### Adjusting the pressure to obtain a given minimum direct gap in Ga2Cu2Se3S (C2)

The aim here is to find the pressure that gives Ga2Cu2Se3S (C2) a minimum direct gap of 0.46 eV within 0.01 eV. All calculations were done with PBEsol in the unnamed plane-wave code. Only 0, 1, 2, 3 and 4 GPa can be used as settings.

A first run at 0 GPa results in 0.30 eV.

The value from the first run, taken at an end of the range, was too low. The settings left to try all lie on the same side of it. Of these, 1 GPa is next, with a result of 0.35 eV.

Drawing a straight line through the two most recent results puts the target at roughly 3.2 GPa. The nearest setting I can use is 3 GPa. It gives 0.46 eV.

This is within the tolerance of the target, so I stopped the search here.